**Tuning the minimum direct gap of SiGe5N8 (R-3m) by biaxial strain in the (11-20) plane**

The aim was to find the biaxial strain in the (11-20) plane at which the minimum direct gap of SiGe5N8 (R-3m) reached 1.72 eV, within 0.03 eV. This was done with PBE calculations in VASP 6.6.1. The calculations were restricted to the settings 0, +0.75, +1.5 and +2.25 %, and no other values were accessible.

The first run, at 0 %, gave 2.07 eV. At the outermost setting the value was too high. This left the settings on one side only, and of these +0.75 % was taken next. It gave 1.90 eV. A straight line through the last two runs reached the target at about +1.54 %. The nearest available setting was +1.5 %, which gave 1.71 eV. That value was close enough to 1.72 eV, and no further runs were made. In total the search took three runs.

The table below collects every run from this section, in the order in which they were performed.

| strain (%) | minimum direct gap (eV) |
|---|---|
| 0 | 2.07 |
| 0.75 | 1.90 |
| 1.5 | 1.71 |